Problem: for Ge2SiN4 (P2_1/m), which biaxial strain in the (001) plane brings the band gap to 3.40 eV within 0.01 eV? Each trial is an LDA calculation in CP2K 2026.2. Only the settings 0, +0.5, +1 and +1.5 % can be used for runs.

Start at 0 %: the result is 3.47 eV.

Since the first run sat at the end of the range and came out too high, the search can move in one direction only. Step: +1 %, giving 3.31 eV.

By a straight line through the last two runs, the target lies at about +0.44 %. Running +0.5 %, the closest available, yields 3.39 eV.

This matches 3.40 eV within the tolerance, which ends the search.